Calculations with MEAM, done in LAMMPS 22 Jul 2025, are used to find the pressure at which the lattice parameter c of NiPt (P4/mmm) comes to 3.523 Å, within a tolerance of 0.005 Å. For reference, the available settings are 0, 4, 8 and 16 GPa, and no others.

The search starts at 0 GPa, with a result of 3.629 Å. The current value is too high. From physics, pressure usually shortens the lattice parameters, so the search steps to 8 GPa. This gives 3.573 Å. The last two points define a straight line that meets the target at about 15.1 GPa. At 16 GPa, the closest available setting, the value is 3.525 Å. With this, the target of 3.523 Å is reached within the tolerance, and no further runs are needed.